### Screening oxygen-doped crystals that contain nitrogen by substitution energy

Among 10 oxygen-doped crystals that contain nitrogen I want to find one with a substitution energy of -0.8 eV, within 0.1 eV. The substitution energy is computed with r2SCAN in VASP for one candidate after another. Here is the change in volume per atom of each candidate, as found in earlier calculations.

```
candidate    crystal structure                     defect  change in volume (%)
GaInN2                     R3m  O-doped, cell of 28 atoms                 0.701
Hf2Ti2CN3               P4/mmm  O-doped, cell of 32 atoms                 0.034
Ta4W2CN5                    Pm  O-doped, cell of 24 atoms                 0.392
Ti2CN                 I4_1/amd  O-doped, cell of 32 atoms                 0.227
ZrHf3Nb4N8               P-6m2  O-doped, cell of 32 atoms                 0.189
Ca3LiMgB3N6               R-3m  O-doped, cell of 28 atoms                 0.340
GeN2                      Pa-3  O-doped, cell of 24 atoms                 0.842
Ti2N                  P4_2/mnm  O-doped, cell of 24 atoms                -0.076
ZrTiN                   Pmn2_1  O-doped, cell of 24 atoms                -0.249
Al2GaN3                   C222  O-doped, cell of 24 atoms                 0.916
```

Earlier results for oxygen-doped crystals that contain nitrogen show that those with a larger change in volume per atom mostly have a higher substitution energy. I use this to guide my choice.

1. For O-doped Ti2N, the first candidate, I find -1.5 eV.
2. The value falls short, so I look for a larger change in volume per atom and pick O-doped Ti2CN, at 0.227 %. Its result is -1.9 eV.
3. This goes against the rule of thumb: O-doped Ti2CN takes me further from the target. So the change in volume per atom is not the whole story, and I keep going. Since the value lies below the target, I choose a crystal with a larger change in volume per atom. This is O-doped GaInN2 (0.701 %), which gives -2.1 eV.
4. Contrary to what the rule of thumb suggests, O-doped GaInN2 is further from the target than before. The change in volume per atom alone does not settle the matter, so I go on. Since the value lies below the target, I choose a crystal with a larger change in volume per atom. This is O-doped Al2GaN3 (0.916 %), which gives -0.3 eV.
5. A linear estimate from the last two runs gives a change in volume per atom of about 0.856 %. The closest candidate still available is O-doped GeN2, at 0.842 %, and it comes out at -0.8 eV.

The crystal I was looking for is O-doped GeN2, with -0.8 eV.